The aim is to find which of 9 crystals that contain nitrogen has an electronic permittivity of 4.697, within 0.060, calculating one candidate at a time with AM05 in VASP 6.6.1. The crystal structures used here had been relaxed beforehand with PBE.

From earlier calculations, band gap is already known for each candidate:

```
candidate  structure  band gap (eV)
Si3N4          I-43d           3.95
ScGa2N3       P6_3mc           2.13
AlGa2N3       P6_3mc           2.37
GaAlN2          P3m1           2.72
AlBN2           P3m1           4.07
Ge3N4          I-43d           1.64
Ge2SiN4        I-42d           2.39
ScInN2          R-3m           1.79
ScAlN2          P3m1           3.17
```

Guiding the choice is a rule from earlier results for crystals that contain nitrogen: as band gap rises, electronic permittivity mostly falls. Starting with GaAlN2, the calculation gives 5.175. Since the result is above the target, ScAlN2 is chosen next for its larger band gap of 3.17 eV. Its result is 5.915. Contrary to the rule of thumb, the value for ScAlN2 lies further off, so band gap does not settle everything. The search goes on from here. Since the result is too high, Si3N4 is chosen next for its larger band gap of 3.95 eV, and it gives 4.736. Being within the tolerance, this crystal concludes the search.